## Finding the pressure that gives Ni2Ge (P6_3/mmc) the mean nearest-neighbour distance I want

Which pressure brings the mean nearest-neighbour distance of Ni2Ge (P6_3/mmc) to 2.365 Å, within 0.001 Å, can be answered with r2SCAN calculations in GPAW 26.7.0, and that is what was done here. The choice is restricted to 0, 1.5, 3, 4.5 and 6 GPa, since those are the only settings at which runs can be made.

The search begins at 4.5 GPa, which gives 2.354 Å. At this point the result is too low. We know that pressure usually brings the atoms closer together, so the search moves to 1.5 GPa, and that run gives 2.365 Å. That falls within the tolerance, so no further runs are needed.